For Ba2SnO4 (I4/mmm), we ask which strain along [110] under uniaxial stress gives a median optical transition energy of 8.979 eV, with a tolerance of 0.010 eV, and answer it with r2SCAN runs in VASP. Runs can be performed at -1, 0, +1 and +2 %, but not at any intermediate setting.

We start at 0 %, which gives 9.010 eV. That is above the target. A second run, at -1 %, gives 9.058 eV and shows the direction. A straight line through the last two runs reaches the target at about +0.6 %. The nearest available setting, +1 %, gives 8.960 eV. No available setting meets the tolerance. The neighbours 0 % and +1 % bracket the target of 8.979 eV, and +1 % comes closest at 8.960 eV. Linear interpolation puts the target near +0.6 %.